Here 11 films with (110) faces that contain zinc are screened for a work function of 4.1 eV, with a tolerance of 0.1 eV, by calculating one candidate after the other with PBE in VASP 6.6.1. Here are the values of mean nearest-neighbour distance for the candidates, all from earlier calculations:

```
candidate        crystal structure                     film  mean nearest-neighbour distance (Å)
ZnCuSn(110)                   Fmmm                    4.5 Å                                 2.54
YZn2Cu3(110)                     –   7 Å, Zn at the surface                                 2.71
LaZn(110)                CsCl type                    8.0 Å                                 3.17
ZnPt(110)                   P4/mmm                   10.2 Å                                 2.67
ZnNi4HgSi2(110)                  –   8 Å, Zn at the surface                                 2.41
ZnNi2Cu(110)               Heusler                    4.0 Å                                 2.45
Nb3ZnNi(110)                  I4mm                    4.7 Å                                 2.56
ZrHfZn2(110)                  P4mm                    8.7 Å                                 2.78
Ti2Zn(110)                  I4/mmm                    4.3 Å                                 2.66
Zn2Cu5Au3(110)                   –  10 Å, Zn at the surface                                 2.64
Zn2CuO3(110)                     –  10 Å, Cu at the surface                                 1.93
```

Since earlier results for films with (110) faces that contain zinc show that a larger mean nearest-neighbour distance mostly comes with a smaller work function, that relation is used to decide which candidate to try.

ZnCuSn(110) was calculated first and gives a work function of 4.5 eV. Being too high, this calls for a candidate with a mean nearest-neighbour distance that is larger. YZn2Cu3(110), at 2.71 Å, gives 4.1 eV. That matches the target of 4.1 eV, and the search ends after two runs.